Which pressure brings CaCo2CO (Fmmm) to the wanted volume per atom

Here is how I looked for the pressure that brings the volume per atom of CaCo2CO (Fmmm) to 14.1 Å³, within 0.1 Å³. All runs used PBE in GPAW 26.7.0. Keep in mind that the calculations can only be done at 0, 2, 4 and 8 GPa.

I started at 0 GPa, which gave 14.6 Å³. With the current value too high, and given that pressure lowers the volume per atom, the sensible next step was 4 GPa. It produced 13.7 Å³.

Drawing a straight line through the last two results puts the target near 2.2 GPa, so I went to the closest setting, 2 GPa, and got 14.1 Å³. With that, the target of 14.1 Å³ is met within the tolerance, and the search is done.